# Screening of crystals that contain nitrogen for volume per atom

Which of 14 crystals that contain nitrogen has a volume per atom of 9.9 Å³, within 0.5 Å³? To answer this, the volume per atom is calculated for one candidate at a time with MACE-MPA-0 in MACE.

Each candidate's mean atomic mass, known beforehand, is given in the following table.

```
candidate   structure  mean atomic mass (u)
MgIn2N2          R-3m                 56.39
HfCrN            Cmmm                 81.50
B4PN3           P-43m                 14.53
In4CN3          Pm-3m                 64.16
Er3AlN          Pm-3m                108.55
Ti5C2N3          Immm                 30.54
NbVN2              Cm                 42.97
Ga2In2AsN3       P3m1                 60.75
Ta5Nb5N12        P321                 69.88
ScGa5N6            R3                 39.80
ZnGeN2           P3m1                 41.51
La2HfSe2N2      P-6m2                 91.75
Y3Sc2AlN6        C2/m                 38.97
Hf3TiCN3         I4mm                 79.67
```

Guided by earlier results for crystals that contain nitrogen, in which a higher mean atomic mass mostly came with a larger volume per atom, the search picks its candidates accordingly.

For the first candidate, La2HfSe2N2, the volume per atom comes out as 21.3 Å³. This is too high, so a crystal with a lower mean atomic mass comes next: B4PN3, whose mean atomic mass is 14.53 u. It gives 7.6 Å³. A linear estimate puts the target at a mean atomic mass of about 27.49 u. Of the remaining crystals, Ti5C2N3 is nearest, at 30.54 u, and it yields 9.8 Å³. In total three runs were needed to find the crystal that was looked for.